## What strain along [001] under uniaxial stress brings Ti3PtSi4 (Pm) to the wanted volume per atom

Problem: find the strain along [001] under uniaxial stress for which the volume per atom of Ti3PtSi4 (Pm) is 14.400 Å³, within 0.009 Å³. Method: calculations with PBEsol, carried out in VASP. We are restricted to runs at -2, -1, 0, +1 and +2 %.

We start at -1 %. The result is 14.426 Å³. The value so far is too high. Since stretching a crystal usually gives it more volume, the next setting to try is -2 %, which gives 14.380 Å³. Between the neighbouring settings -2 % and -1 % the result passes the target of 14.400 Å³, but neither of them lands within the tolerance. Of the two, -2 % comes closest, giving 14.380 Å³. Drawing a straight line between the two results, the target would be reached at about -1.6 %.